**Sn3N4 (Fd-3m): finding the pressure that gives a chosen volume per atom**

The task is to find the pressure that gives Sn3N4 (Fd-3m) a volume per atom of 12.34 Å³, to within 0.04 Å³. The volume per atom is calculated with LDA in CP2K. The available runs are limited to 0, 3, 6, 9 and 12 GPa.

The first run, at 0 GPa, gives 12.75 Å³.
At this stage the value is too high. Because pressure lowers the volume per atom, the search moves to 6 GPa. The result is 12.36 Å³.
This meets the target of 12.34 Å³ within the tolerance. The search stops after two runs.